Quantum ESPRESSO 7.5 calculations with WC guide the search. The target is a density of 6.54 g/cm³ for LaAlO3 (cubic perovskite), within 0.01 g/cm³. We vary the strain along [001] under uniaxial stress. We restrict the search to the settings we can compute, which are 0, +1, +2 and +3 %.

We start at 0 %. The result is 6.57 g/cm³. Here stretching a crystal usually lowers its density. Our result is too high, so +2 % is the sensible next step. It yields 6.51 g/cm³. Fit a straight line to the last two points. It predicts the target at about +1.0 %. At +1 %, the nearest setting, we obtain 6.54 g/cm³. That is close enough to 6.54 g/cm³, and we stop here after three runs.